### Screening crystals that contain lithium for a target refractive index

Among 10 crystals that contain lithium, a crystal with a refractive index of 1.719, within 0.040, is sought. Each candidate is calculated in turn with PBE using Quantum ESPRESSO 7.5.

Previously calculated values of minimum direct gap are as follows.

```
candidate                  minimum direct gap (eV)
Li3P (P6/mmm)                                1.551
LiRhO2 (R-3m)                                1.363
LiGeBO4 (I-4)                                4.894
LiAgF2 (I-42d)                               1.367
Li5CuSO2 (P4/mmm)                            2.387
LiIO3 (P6_3)                                 3.754
LiAgF2 (P6_3/mmc)                            2.017
LiMgAs (half-Heusler)                        1.607
CaLiF3 (cubic perovskite)                    6.600
NaLi3H4 (Pmmm)                               3.499
```

Among crystals that contain lithium, those with a larger minimum direct gap have mostly had a lower refractive index in earlier results, and the search uses this as a guide.

Candidate 1 is LiAgF2 (P6_3/mmc), and the result is 1.842.

Too high. Moving to a larger minimum direct gap, the next candidate is Li5CuSO2 (2.387 eV), with a result of 1.992.

Against the rule of thumb, Li5CuSO2 moved the result away from the target. The minimum direct gap is therefore not the only factor, and the search goes on. With the result too high, the search turns to a larger minimum direct gap. NaLi3H4, with 3.499 eV, gives 1.955.

The result is too high. The next candidate, LiGeBO4, has a larger minimum direct gap (4.894 eV) and gives 1.741.

This crystal therefore meets the criterion, and the search stops after four runs.